For ZnCd3Se4 (Pm), we search for the pressure that gives a maximum zone-centre phonon frequency without LO shift of 324.5 cm⁻¹ within 2.0 cm⁻¹. The runs use Stillinger-Weber in LAMMPS. Calculations are available only at 0, 2, 4 and 8 GPa.

We start at 0 GPa. This gives 304.4 cm⁻¹. The search began at an end of the available settings. That result falls short of the target. The next candidate is 4 GPa, on the only side left. It yields 323.9 cm⁻¹. This value is close enough to 324.5 cm⁻¹. The search is complete after two runs.